**Crystals of space group R3 screened by minimum direct gap**

Among 14 crystals of space group R3, one with a minimum direct gap of 3.119 eV, within 0.200 eV, was sought. Each candidate was calculated in turn with PBE0@PBE in GPAW. Before these calculations, all structures were relaxed with PBE.

The following table lists the mean atomic mass of each candidate, which was known before any calculation.

```
candidate,mean atomic mass (u)
Mg2HfGeO6,39.57
Li2NbSbO6,32.45
Li2NbBiO6,41.18
NaLiNbPS6,34.62
Zr3Ge3N8,43.12
ZnCdSn2O6,51.12
AlGa5As6,68.76
Zr3Si3N8,33.57
Mg2ZrGeO6,30.85
LiNbWO6,42.19
Al2SnPbO6,47.59
LaYAlGaO6,42.05
Al3GaO6,24.67
AlGa5P6,46.79
```

In earlier results for crystals of space group R3, those with a higher mean atomic mass mostly had a smaller minimum direct gap, and this trend guided the search.

The first candidate was Li2NbBiO6, with a minimum direct gap of 3.600 eV. Since the value was too high, Zr3Ge3N8 was calculated next, as its mean atomic mass of 43.12 u was higher. The result was 3.059 eV. The search ended here, since this crystal was the one being looked for.